## Memo: which of the crystals that contain gallium meets the wanted band gap

This memo covers a search through 8 crystals that contain gallium for a band gap of 0.800 eV, with a tolerance of 0.060 eV. I run G0W0@PBEsol calculations in VASP on one candidate at a time. I did not relax the structures in this step. They had been relaxed with rev-vdW-DF2 beforehand. I start from the mean atomic mass, which is available for all candidates:

```
candidate  structure  mean atomic mass (u)
Ga2PCl           R3m                  51.5
Ga2PI            R3m                  74.3
GaN         P6_3/mmc                  41.9
GaTe             R3m                  98.7
GaTe           P-6m2                  98.7
Ga2B2PN3        Pmm2                  29.3
GaIn3Se4        P3m1                  91.3
Ga2Ge2O5       P-3m1                  40.5
```

Earlier results for crystals that contain gallium show that those with a higher mean atomic mass mostly have a smaller band gap. This relation guides the choice among the candidates.

First run: GaIn3Se4, giving 0.872 eV. That is too high, so the next candidate should have a higher mean atomic mass. I chose GaTe (R3m), whose mean atomic mass is 98.7 u. It gives 0.779 eV. This crystal meets the criterion, so I stopped after two runs.